Using PBEsol in VASP 6.6.1, we search for the biaxial strain in the (0001) plane that brings the band gap of Li2TaNbO6 (R-3) to 2.814 eV, accepting any result within 0.005 eV. The available settings are -1, 0, +1 and +2 %, and any answer must come from this list.

The first run, at 0 %, gives 2.828 eV. This is too high. A single run says nothing about which way the value moves, so we tried -1 % as well and got 2.850 eV.

From a linear estimate through the last two points, the target lies near +0.6 %. We ran the closest available setting, +1 %, and obtained 2.802 eV. We stopped here with no setting inside the tolerance. The results for 0 % and +1 %, two neighbouring settings, lie on either side of 2.814 eV. The closest is +1 % with 2.802 eV, and a straight line between the two points reaches the target near +0.5 %.